From a set of 12 crystals that contain strontium, a crystal with an elastic constant C13 of 65 GPa (tolerance 4 GPa) is sought. The calculations are carried out with SevenNet-0 in SevenNet 0.13.0, for one candidate at a time. Previous calculations give the following values of the volume per atom for the candidates.

| candidate | structure | volume per atom (Å³) |
|---|---|---|
| SrZrTi2O6 | P4/mmm | 11.9 |
| K2Sr2Si2O7 | P-3 | 17.8 |
| BaSrHfSnO6 | P4/nmm | 14.4 |
| BaSrNb2O6 | P4/mmm | 14.0 |
| SrSnSO2 | P4/mmm | 17.4 |
| SrCaTi2O6 | P4/mmm | 12.0 |
| SrRu2PbO6 | P4/mmm | 12.7 |
| SrCa6Ge | P4/mmm | 37.1 |
| Sr3BPO3 | P6_3/mmc | 19.6 |
| Sr2HfTiO6 | P4/m | 13.1 |
| Sr2TaFeO6 | P4/mmm | 13.1 |
| Sr2HfPbO6 | P4/mmm | 14.9 |

The search is guided by earlier results for crystals that contain strontium: in these, a larger volume per atom is mostly accompanied by a lower elastic constant C13.

For the first candidate, SrCa6Ge, the calculation yields 15 GPa. With the value too low, Sr3BPO3 is chosen next for its smaller volume per atom of 19.6 Å³. The calculation returns 30 GPa. Too low. The search turns to BaSrNb2O6, whose volume per atom of 14.0 Å³ is smaller, and finds 102 GPa. A straight line through the last two results puts the target at a volume per atom of about 16.9 Å³. Among the remaining candidates, SrSnSO2 comes nearest, with 17.4 Å³, and it gives 39 GPa. The straight line defined by the last two results meets the target at a volume per atom of approximately 16.0 Å³. The next calculation is therefore for Sr2HfPbO6, whose volume per atom of 14.9 Å³ is the closest available, and it gives 63 GPa. This crystal therefore meets the target of 65 GPa within the tolerance and is the one sought.